A target Debye temperature among crystals of three elements

Here the question is which of 11 crystals of three elements has a Debye temperature of 224 K, within 20 K. To answer it, I calculate the Debye temperature with PET-MAD-S 1.6 in UPET, one crystal at a time.

I start from the volume per atom of each candidate, known from earlier calculations:

| candidate | structure | volume per atom (Å³) |
|---|---|---|
| TiPdSn | half-Heusler | 19.627 |
| Sc3InN4 | Pmmm | 11.638 |
| CuAg2Sn | Pmn2_1 | 17.255 |
| Cu2PdO4 | I4_1/a | 10.305 |
| Ba3GeSe4 | Pm-3m | 33.670 |
| TiAl6W | C2/m | 15.141 |
| Sc3AgN | Pm-3m | 16.933 |
| TaMo3As4 | P-6m2 | 16.501 |
| BeHgS2 | P3m1 | 19.612 |
| Sc3InN4 | R-3m | 11.581 |
| Li8SnO6 | P6_3cm | 9.862 |

Earlier results for crystals of three elements show that those with a larger volume per atom mostly have a lower Debye temperature. I use this to guide my choice.

1. My first calculation is for TiPdSn, and it gives 321 K.
2. That is too high, so I turn to a crystal with a larger volume per atom: Ba3GeSe4, whose volume per atom is 33.670 Å³. It gives 227 K.

This is the crystal I was looking for, so the search ends here.